We look for the pressure that brings the band gap of Si2GeCO8 (P3) to 4.32 eV, allowing a deviation of 0.02 eV. Each run uses PBE in VASP 6.6.1. Runs are possible at 0, 5, 10 and 15 GPa and at no other setting.

At 10 GPa, the first calculation gives 4.45 eV. This is too high, and a single run does not show which way to go, so a second run is made at 5 GPa. It gives 4.31 eV. This is within the tolerance of the target, so the search ends here. If we interpolate between the runs, exactly 4.32 eV corresponds to about 5.36 GPa.